## ZrB2 (P6/mmm): the pressure for a given volume per atom

The question is which pressure brings the volume per atom of ZrB2 (P6/mmm) to 10.29 Å³ within 0.02 Å³. It is answered by runs with r2SCAN in the unnamed code. Runs are possible only at 0, 2.5, 5 and 10 GPa.

The first run is at 2.5 GPa and gives 10.18 Å³.

So far the value is too low. It is known that pressure lowers the volume per atom. This points to 0 GPa as the next setting. The result is 10.28 Å³.

This lies within the tolerance. The search ends after two runs.